Which of 13 crystals of space group P-6m2 that contain sulfur has a maximum zone-centre phonon frequency without LO shift of 372.4 cm⁻¹, to within 10.0 cm⁻¹? To answer this, candidates are calculated one after another with PET-OMAD-S in UPET 0.3.1. The following table gives the known mean atomic mass for every candidate.

```
candidate,mean atomic mass (u)
AlGaIn2S6,52
BaSrZr2S6,60
Cs2GeCS,77
Sc2ZrS2N2,39
ScTaS2,73
Li2TlCuS2,58
Al4PS3N,28
Ba2Ag2CS,89
Ti2P4S,36
Nb4PC2S,57
Na3LiS4,26
Al4SbPS3,40
BaSrHf2S6,77
```

In earlier results for crystals of space group P-6m2 that contain sulfur, the crystals with a higher mean atomic mass mostly have a lower maximum zone-centre phonon frequency without LO shift. The search makes use of this. For Na3LiS4, the first candidate, the maximum zone-centre phonon frequency without LO shift comes out as 459.1 cm⁻¹. Since the result is too high, the search moves to a higher mean atomic mass. The candidate Al4SbPS3, whose mean atomic mass is 40 u, gives 415.8 cm⁻¹. A linear estimate from the two latest results gives a mean atomic mass of approximately 54 u. Of the candidates not yet calculated, AlGaIn2S6 lies nearest at 52 u, and it yields 444.0 cm⁻¹. With AlGaIn2S6, the result moves in the opposite direction to that suggested by the rule of thumb. The mean atomic mass is clearly not all that counts, and the search continues with the remaining candidates. As the result exceeds the target, the next candidate should have a higher mean atomic mass. BaSrZr2S6, at 60 u, is chosen and yields 371.4 cm⁻¹. It is thus the crystal that was sought, and the search ends here.